# Finding the biaxial strain in the (0001) plane that gives Si5SnC6 (P3m1) the effective electron mass we want

The question here is at which biaxial strain in the (0001) plane the effective electron mass of Si5SnC6 (P3m1) reaches 0.54 mₑ, within 0.01 mₑ. We'll answer it with PBE calculations in VASP. Keep in mind that the choices are -2.4, -1.6, -0.8 and 0 %. We can't do a run at any other setting.

First try: 0 %, which gives 0.45 mₑ.
Too low on the first try, and that was at the end of the range, so there is nothing further in that direction. We go to -0.8 %, which comes out at 0.47 mₑ.
That moved us toward the target but not all the way, so we push on to -1.6 %. It gives 0.51 mₑ.
The linear estimate from the last two runs puts the target at about -2.20 %. At -2.4 %, the nearest option, we get 0.54 mₑ.
This result meets the target within the tolerance, and with four runs made, we're finished.